Screening crystals that contain antimony for a given estimated Vickers hardness

Target: estimated Vickers hardness = 4.52 GPa ± 0.10 GPa. Candidates: 12 crystals that contain antimony. Method: PBE in VASP 6.6.1, one candidate per run. The table lists the bulk modulus of each candidate as obtained in earlier calculations.

| candidate | structure | bulk modulus (GPa) |
|---|---|---|
| AlGaIn2Sb4 | Pmm2 | 41.4 |
| Al2Ga3InSb6 | P3m1 | 44.2 |
| Al2SbAs | Pmm2 | 56.8 |
| AlGaSbP | Pm | 58.1 |
| AlIn3SbP3 | Amm2 | 55.9 |
| In4Sb3As | P-43m | 38.9 |
| Al4SbAs2P | R3m | 64.2 |
| Al2SbP | P3m1 | 61.0 |
| Al4SbAsP2 | Pmm2 | 68.4 |
| Al3InSb2As2 | Pmm2 | 52.9 |
| Al2Ga2SbAs2P | P2 | 61.9 |
| InBSbP | P3m1 | 69.6 |

For crystals that contain antimony, earlier results indicate that the estimated Vickers hardness is mostly higher where the bulk modulus is higher. The search uses this as a guide. The first candidate is AlGaIn2Sb4, with an estimated Vickers hardness of 3.44 GPa. Too low. Next: Al3InSb2As2, with a higher bulk modulus (52.9 GPa). Result: 4.56 GPa. The tolerance is met, and this crystal is the one looked for. The search took two runs.